Finding the biaxial strain in the (0001) plane that gives WMo3N4 (P-6m2) the wanted density

At which biaxial strain in the (0001) plane does the density of WMo3N4 (P-6m2) reach 11.49 g/cm³, within 0.05 g/cm³? To answer this, we ran MACE-MPA-0 calculations in MACE 0.3.16. Keep in mind that results exist only at -3, -1.5, 0, +1.5 and +3 %.

Starting at 0 %, we get 11.02 g/cm³.

So far the result is too low. We know that stretching a crystal usually lowers its density, so the search moves to -1.5 %. That run gives 11.26 g/cm³.

A straight line through the last two runs reaches the target at about -2.9 %. The nearest available setting is -3 %, which gives 11.51 g/cm³.

That is within the tolerance, so the search stops here.

All runs mentioned so far are collected below, in the order they were carried out.

| strain (%) | density (g/cm³) |
|---|---|
| 0 | 11.02 |
| -1.5 | 11.26 |
| -3 | 11.51 |